Which of 9 crystals that contain tin had an effective hole mass of 0.487 mₑ, within 0.050 mₑ? To find out, we calculated the effective hole mass of one candidate at a time, using PBE in VASP. Before these calculations, the crystal structures had been relaxed with r2SCAN.

Earlier calculations had given us the band gap for each candidate. The table below lists them.

| candidate | band gap (eV) |
|---|---|
| Si7SnC8 (P3m1) | 0.8 |
| ZnAg2SnS4 (Pmn2_1) | 0.4 |
| ZnCdSnO3 (Pmm2) | 0.5 |
| Zn2GeSnN4 (Pc) | 0.9 |
| Si5Sn (Imm2) | 0.3 |
| Zn2SiSnN4 (Pc) | 1.6 |
| MgCdSnO3 (Pmm2) | 0.6 |
| GeSnTeSe (R3m) | 0.4 |
| SrMgZrSnO6 (I-4) | 3.4 |

We used a trend seen in earlier results for crystals that contain tin: those with a larger band gap mostly had a larger effective hole mass. This guided which candidate we picked.

We started with ZnAg2SnS4. Its effective hole mass was 0.290 mₑ. Too low. We moved to a crystal with a larger band gap and chose Zn2GeSnN4, at 0.9 eV. Its result was 0.339 mₑ. This was too low, so next we chose a crystal with a larger band gap: Zn2SiSnN4, whose band gap is 1.6 eV. It gave 0.924 mₑ. After three runs, the search ended without finding the crystal. The results, together with the rule we followed, put its band gap between 0.9 eV and 1.6 eV. None of the remaining candidates lay in that window. The nearest value we obtained was 0.339 mₑ, for Zn2GeSnN4.